I wanted to know at which strain along [1-100] under uniaxial stress the volume per atom of ZnSnO3 (R3c) reaches 11.450 Å³, within 0.007 Å³. I answered this with calculations using PBEsol in VASP. I can only run the calculation at the following settings: 0, +1.2, +2.4 and +3.6 %.

A first calculation at 0 % gives 11.315 Å³. So far the value is too low. Since stretching a crystal usually gives it more volume, I moved to +2.4 %, which gives 11.403 Å³.

Drawing a straight line through the last two points puts the target at about +3.7 %. At +3.6 %, the closest available setting, the result is 11.448 Å³. That result lies close enough to the target of 11.450 Å³, and the search stops after three runs.